The question here is which of 12 crystals of space group P-3m1 reaches a band gap of 1.9 eV, within 0.1 eV. Candidates are calculated one after the other with LDA, using Elk 10.4.9. Before these calculations, all structures were relaxed with a different method, r2SCAN+rVV10.

The following table shows the mean atomic mass of all candidates, known in advance.

```
candidate  mean atomic mass (u)
Ge2As2Te5                103.68
GeSnSe4                   84.54
Lu2Ge2O5                  63.91
Ge2Sb2Te5                114.09
Ga2Ge2Te5                102.52
SiH                       14.55
GeSnTe4                  116.96
GeH                       36.82
Ga2Pb2Te5                132.43
HC                         6.51
NiPtO4                    52.96
Sc2Ge2O5                  35.02
```

Within crystals of space group P-3m1, previous results show an opposite trend between the two properties: as the mean atomic mass increases, the band gap mostly decreases. The next candidate is chosen with this in mind. The first candidate is GeSnSe4, and its band gap comes out as 0.0 eV. To bring the result up, the search picks a crystal with a lower mean atomic mass: HC (6.51 u). It gives 3.4 eV. Drawing a straight line through the last two points gives a mean atomic mass of roughly 40.94 u for the target, and the nearest remaining candidate, GeH (36.82 u), yields 0.8 eV. A linear estimate from the last two results places the target near a mean atomic mass of 24.00 u. The closest remaining candidate is SiH, at 14.55 u. It gives 1.9 eV. This crystal meets the target of 1.9 eV, which ends the search.